Using PET-MAD-S 1.6 in UPET, we look for the strain along [100] under uniaxial stress that brings the maximum zone-centre phonon frequency without LO shift of Ga2PN (P-4m2) to 515 cm⁻¹, with a tolerance of 1 cm⁻¹. The available settings are limited to -3.6, -2.4, -1.2 and 0 %.

The first run, at 0 %, gives 512 cm⁻¹. The first run already used a setting at one end of the range, and its result came out too low. That leaves only the settings on one side, so the next run uses -2.4 %, which gives 525 cm⁻¹. Between -2.4 % and 0 % the value passes the target. Trying -1.2 %, inside that range, we get 519 cm⁻¹. No setting reaches the target. The settings -1.2 % and 0 % are neighbours, and the target of 515 cm⁻¹ lies between their results, but neither result is within the tolerance. The closer one is 0 %, with 512 cm⁻¹. A straight line between the two results would reach the target at about -0.5 %.